**Using thickness of a film with (11-20) faces to adjust the ionisation energy of MgZnSeS (P3m1)**

The question is this. At which thickness of a film with (11-20) faces does the ionisation energy of MgZnSeS (P3m1) reach 6.39 eV, within 0.02 eV? We answer it with calculations using PBE in Quantum ESPRESSO 7.5. The choice is restricted. Runs are possible at 4, 8.1, 12.1 and 16.1 Å, and not at values in between.

We start at 8.1 Å. The result is 6.18 eV.

The result is too low, but one point alone does not show the direction. A second run at 12.1 Å gives 6.05 eV.

The last step went the wrong way. The next run is on the other side, at 4 Å, and gives 6.39 eV.

That value is near enough to the target, so we stop after three runs.

Here are all the runs from this text, set out in order. The first row is the first run made.

| thickness (Å) | ionisation energy (eV) |
|---|---|
| 8.1 | 6.18 |
| 12.1 | 6.05 |
| 4 | 6.39 |